### Screening crystals that contain palladium for a chosen maximum zone-centre phonon frequency without LO shift

We have 12 crystals that contain palladium, and we want the one whose maximum zone-centre phonon frequency without LO shift comes to 366 cm⁻¹, give or take 8 cm⁻¹. Each candidate gets its own SevenNet-l3i5 calculation in SevenNet. The table below gives the mean atomic mass of each candidate, which we know in advance.

```
candidate    structure  mean atomic mass (u)
CoPd2RuGe2       P-6m2                 86.35
Cu3Pd3Si2         Pmmm                 70.76
PdPtSi           P-62m                109.86
NiPd2PtSi4          Pm                 72.37
In2PdSn           P3m1                113.69
Cd7Pd3           Im-3m                110.61
CoPdSi2         Pmc2_1                 55.38
Cr6PdRuN2       P4/mmm                 54.75
In2Pd3PCl          R3m                 87.90
Ni3PdSi2Ge2         Pm                 60.49
Zr3Al3PdIr2      P-62m                 93.94
PdPtSiGe            Pm                100.55
```

Earlier results give a useful rule for crystals that contain palladium: where the mean atomic mass is higher, the maximum zone-centre phonon frequency without LO shift is mostly lower. We let this guide the choice. We start with Cu3Pd3Si2, and its maximum zone-centre phonon frequency without LO shift comes out as 227 cm⁻¹. With the value below the target, CoPdSi2 is tried next for its lower mean atomic mass of 55.38 u. The result is 379 cm⁻¹. The result exceeds the target, so a higher mean atomic mass is needed. Ni3PdSi2Ge2 has 60.49 u and gives 366 cm⁻¹. So this crystal is the one we wanted, and we are done.